Here the question is at which biaxial strain in the (0001) plane the volume per atom of MoSe2 (P6_3/mmc) comes to 19.7 Å³ (within 0.1 Å³). Calculations with PET-MAD-S 1.6+D3(BJ) in UPET provide the answer. Runs are available at -4.5, -3, -1.5 and 0 % and at no other settings.

A first run at -1.5 % returns 20.2 Å³.
The value so far is too high. Since stretching a crystal usually gives it more volume, the next run moved to -4.5 %, which gave 19.3 Å³.
The linear estimate based on the last two runs is about -3.2 %. Running at -3 %, the nearest setting on offer, gives 19.7 Å³.
That result lies within the tolerance, and no further runs were needed. The search took three runs in total.